Searching among copper-doped crystals for a target substitution energy

Among 13 copper-doped crystals, we look for a substitution energy of 11.81 eV, within 0.50 eV, by computing one candidate at a time with PBE in VASP 6.6.1. We list the distance to the site's neighbours of all candidates, taken from earlier calculations, in the table below.

```json
[
  {"candidate": "Mg2SiSnN4", "crystal structure": "I-4", "defect": "Cu-doped, cell of 32 atoms", "mean distance to neighbours (Å)": 2.112},
  {"candidate": "Mg4SiGe", "crystal structure": "P4/mmm", "defect": "Cu-doped, cell of 24 atoms", "mean distance to neighbours (Å)": 2.702},
  {"candidate": "NiMoSi", "crystal structure": "half-Heusler", "defect": "Cu-doped, cell of 24 atoms", "mean distance to neighbours (Å)": 2.462},
  {"candidate": "ZrPtSi", "crystal structure": "Pnma", "defect": "Cu-doped, cell of 24 atoms", "mean distance to neighbours (Å)": 2.491},
  {"candidate": "ZrHfO4", "crystal structure": "P-4m2", "defect": "Cu-doped, cell of 24 atoms", "mean distance to neighbours (Å)": 1.960},
  {"candidate": "GaCo", "crystal structure": "CsCl type", "defect": "Cu-doped, cell of 32 atoms", "mean distance to neighbours (Å)": 2.524},
  {"candidate": "Au2P3", "crystal structure": "C2/m", "defect": "Cu-doped, cell of 30 atoms", "mean distance to neighbours (Å)": 2.277},
  {"candidate": "Ti2ZnPd", "crystal structure": "P4mm", "defect": "Cu-doped, cell of 32 atoms", "mean distance to neighbours (Å)": 2.882},
  {"candidate": "Mg4ZnO5", "crystal structure": "R-3m", "defect": "Cu-doped, cell of 40 atoms", "mean distance to neighbours (Å)": 2.168},
  {"candidate": "CoNi2RuSi8", "crystal structure": "P2/m", "defect": "Cu-doped, cell of 24 atoms", "mean distance to neighbours (Å)": 2.426},
  {"candidate": "MgZnO2", "crystal structure": "P3m1", "defect": "Cu-doped, cell of 36 atoms", "mean distance to neighbours (Å)": 2.015},
  {"candidate": "NbAl3Pt2", "crystal structure": "Pmc2_1", "defect": "Cu-doped, cell of 24 atoms", "mean distance to neighbours (Å)": 2.743},
  {"candidate": "HfO2", "crystal structure": "P4_2/nmc", "defect": "Cu-doped, cell of 24 atoms", "mean distance to neighbours (Å)": 1.959}
]
```

The choice of candidates follows a trend seen in earlier results for copper-doped crystals. In these, a larger distance to the site's neighbours usually comes with a lower substitution energy. For Cu-doped NiMoSi, the first candidate, the calculation gives 1.48 eV. To bring the value up, we move to Cu-doped HfO2, which has a smaller distance to the site's neighbours (1.959 Å). Its result is 11.84 eV. The crystal thus meets the target of 11.81 eV, and no further candidate is needed.